**Searching crystals that contain lithium for a target band gap**

Which of 11 crystals that contain lithium has a band gap of 2.0 eV, within 0.2 eV? The band gap is calculated with LDA in GPAW, one candidate at a time. Structural relaxation was done first, with r2SCAN, and the calculations here were run on the resulting structures.

The table below gives the known mean atomic mass of each candidate.

| candidate | structure | mean atomic mass (u) |
|---|---|---|
| NaLiTa2O6 | R3 | 48.8 |
| CaLiMg3B3N6 | R-3m | 16.9 |
| Li2Al3Ag3 | Pmmn | 52.3 |
| Li3PO4 | Pnma | 14.5 |
| LiZnN | half-Heusler | 28.8 |
| LiZnH2 | P4/mmm | 18.6 |
| LiAl3 | I4/mmm | 22.0 |
| Li2SO4 | P2_1/c | 15.7 |
| LiGa2Ag | P2/m | 63.6 |
| Li2SnTeO6 | R3 | 35.6 |
| Li4HgP2 | R-3m | 41.5 |

The choice is guided by a trend seen earlier for crystals that contain lithium. Those with a higher mean atomic mass mostly show a smaller band gap.

The search begins with Li4HgP2, whose band gap is 0.5 eV.

Too low, so a lower mean atomic mass is wanted next. LiZnN, with 28.8 u, gives 0.7 eV.

Since the value lies below the target, we take LiZnH2, whose mean atomic mass is lower at 18.6 u. Its result is 0.0 eV.

Against expectation, the result for LiZnH2 is further off. So more than the mean atomic mass matters, and we keep searching. Since the value lies below the target, we take Li3PO4, whose mean atomic mass is lower at 14.5 u. Its result is 5.9 eV.

From the last two results, a straight line meets the target at a mean atomic mass of roughly 17.2 u. Among those left, CaLiMg3B3N6 is nearest with 16.9 u, and its result is 2.2 eV.

The result is within the tolerance. This is the crystal we were searching for.